This entry searches for the share of As replaced by Sb at which the volume per atom of Al2AsP (R3m) is 24.05 Å³, allowing 0.20 Å³. PET-MAD-S 1.6 calculations in UPET supply the values. For reference, the settings that can be run are 0, 25, 50, 75 and 100 %. Values in between cannot be computed directly.

Starting at 25 %, the calculation gives 22.47 Å³.

That is too low. With one run it is not yet clear which way to go, so a second run is made at 0 %. It gives 21.70 Å³.

The straight line through the two latest points crosses the target at roughly 76 %. At 75 %, the nearest setting, the value is 24.03 Å³.

The target of 24.05 Å³ is now met within the tolerance, so the search ends after three runs.

Below is the full list of these runs, in the order in which they were run.

```
share replaced (%)  volume per atom (Å³)
25                                 22.47
0                                  21.70
75                                 24.03
```